Required strain along [0001] under uniaxial stress for a target Poisson's ratio in GaInP2 (P3m1)

This memo tracks a search on GaInP2 (P3m1). The strain along [0001] under uniaxial stress is varied until the Poisson's ratio is 0.2664 within 0.0007. All runs use PBEsol in Quantum ESPRESSO 7.5. Results can be obtained only for -1, -0.5, 0, +0.5 and +1 %.

First run, at 0 %: 0.2730.
Too high. The direction is not yet known. A probe at -1 % gives 0.2795.
A straight line through the last two runs reaches the target at about +1.02 %. The nearest available setting is +1 %. It gives 0.2664.
The result is close enough to 0.2664. The search ends here, after three runs.

The table gives every run described above, in order of execution.

| strain (%) | Poisson's ratio |
|---|---|
| 0 | 0.2730 |
| -1 | 0.2795 |
| 1 | 0.2664 |